Finding the number of layers that gives CaCl2 (R-3m) a target ionisation energy

At which number of layers does the ionisation energy of CaCl2 (R-3m) come to 9.01 eV, within 0.02 eV? Calculations with HSE06@PBE in GPAW 26.7.0 answer this. The geometries come from an earlier relaxation with rev-vdW-DF2. No values are stored for settings other than 1, 2, 3 and 5 layers.

A first calculation at 1 layer yields 9.22 eV. Starting from an end of the range produced a value that was too high, so all remaining candidates lie on one side. Next in line is 3 layers, with a result of 8.92 eV. Since the results at 1 layer and 3 layers bracket the target, 2 layers is tried next and gives 9.01 eV. That result is close enough to 9.01 eV, and the search stops after three runs.